The task is to find, among 14 crystals that contain scandium, a crystal with a band gap of 1.2 eV. The tolerance is 0.2 eV. The calculations use PBE+rVV10L in VASP, one candidate at a time. Before these calculations, the structures were relaxed with another method. That method was PBE.

We know the mean atomic mass of each candidate in advance. The table shows these values.

\begin{tabular}{lrr}
\hline
candidate & structure & mean atomic mass (u) \\
\hline
Sc3AlO6 & R3 & 26 \\
Sc2PBrCl2 & P4/mmm & 45 \\
ScGaIn2N4 & Cmmm & 50 \\
ScSb & rock salt & 83 \\
ScGaO3 & R3c & 33 \\
Sc2O3 & R-3c & 28 \\
YScGa2N4 & R3m & 41 \\
ScNi2 & cubic Laves & 54 \\
ScGa3O6 & R3 & 35 \\
Y6ScInN8 & P2/m & 50 \\
Sc2AlGaO6 & R3 & 28 \\
Sc2PBr3 & P4/mmm & 60 \\
ScNbO4 & Cmmm & 34 \\
Sc5Ga3O12 & R3 & 31 \\
\hline
\end{tabular}

We use a rule from earlier results for crystals that contain scandium. In these crystals, the band gap mostly falls as the mean atomic mass rises. So a higher mean atomic mass points to a smaller band gap. Sc5Ga3O12 is the first candidate. It gives a band gap of 3.9 eV. This is above the target. A higher mean atomic mass should help. ScNi2 has a mean atomic mass of 54 u, and its result is 0.0 eV. A straight line through the last two results puts the target at a mean atomic mass of about 47 u. Among the remaining candidates, Sc2PBrCl2 comes nearest, at 45 u. It gives 0.0 eV. The value is too low. We therefore choose a crystal with a lower mean atomic mass. That crystal is ScGa3O6, with 35 u. It gives 3.0 eV. By a straight line through the last two results, the target lies near a mean atomic mass of 41 u. We take YScGa2N4, whose mean atomic mass of 41 u is closest among those left. It gives 0.7 eV. The closest result of the search was 0.7 eV, found for YScGa2N4. By the guiding rule and the values obtained, the wanted mean atomic mass lies between 35 u and 41 u. None of the untried candidates reaches that range. The search ends at this point.